## Search for the biaxial strain in the (0001) plane that gives FePd (R-3m) a target Fermi velocity

The question is at which biaxial strain in the (0001) plane the Fermi velocity of FePd (R-3m) reaches 3.85 ×10⁵ m/s, within 0.03 ×10⁵ m/s. Calculations with PBEsol in GPAW 26.7.0 answer it. Calculations can be performed at -3, -2, -1 and 0 % and at no other setting.

At −2 %, the first run gives 4.24 ×10⁵ m/s. This is above the target. A second point is needed to see the trend. It is taken at 0 % and gives 3.85 ×10⁵ m/s. The target of 3.85 ×10⁵ m/s is met within the tolerance. The search stops here.